Finding the biaxial strain in the (0001) plane that gives Si3Ge6Sn5 (R3m) a target mean nearest-neighbour distance

At which biaxial strain in the (0001) plane does the mean nearest-neighbour distance of Si3Ge6Sn5 (R3m) reach 2.5148 Å, within 0.0005 Å? I answer this with GFN1-xTB calculations in tblite. I can give results for -1.5, -1, -0.5 and 0 % only, since these are the settings at which runs are possible.

The first run, at 0 %, gives 2.5212 Å.

So far the result is too high, and stretching a crystal usually moves its atoms apart. I therefore tried −1 % next and got 2.5148 Å.

With this, the search is done. The result is within the tolerance, and it took two runs.